Calculations with PBE (Quantum ESPRESSO) were used to establish which strain along [0001] under uniaxial stress brings the band gap of Zr3Si5C8 (P3m1) to 0.85 eV, with a tolerance of 0.01 eV. Only the settings -1, 0, +1 and +2 % were accessible in the calculations.

At 0 %, the initial value is 0.82 eV. This is below the target, and since a single run does not show which direction to take, a second run follows at +2 %, giving 0.76 eV.

Joining the last two runs by a straight line gives an estimate of about -1.0 %, and the closest setting that can be used, -1 %, gives 0.85 eV. Since this is within the tolerance, no further runs are needed, and the search is complete after three runs.